Sought: the biaxial strain in the (001) plane that gives K3AuO (Pm-3m) a density of 4.01 g/cm³ ± 0.01 g/cm³. Method: PBEsol. Program: Quantum ESPRESSO. Calculations are available only at -1.5, -1, -0.5 and 0 %.

An initial calculation at 0 % gives 3.91 g/cm³.

It is known that stretching a crystal usually lowers its density. As the value so far is too low, the search continued with -0.5 %. The result was 3.95 g/cm³.

Since the change was in the right sense but too small, -1.5 % is tried next, giving 4.01 g/cm³.

This satisfies the tolerance for the target value 4.01 g/cm³, and the search ends after three runs.